The question here is at which biaxial strain in the (0001) plane the maximum zone-centre phonon frequency without LO shift of HfSe2 (CdI2 type) reaches 220 cm⁻¹, within 1 cm⁻¹. Calculations with optB88-vdW in CP2K 2026.2 answer it. Keep in mind that we can only run the calculations at -1.6, -0.8, 0, +0.8 and +1.6 %, so the answer has to be one of those settings.

Starting at +0.8 %, the value is 216 cm⁻¹. This is below the target. With only one point it is not clear in which direction to move, so I tried +1.6 % next, which gives 211 cm⁻¹. If the value changed linearly, the target would be reached near +0.16 %. So the next run is at 0 %, the nearest setting available, giving 220 cm⁻¹. This result is within the tolerance, which ends the search.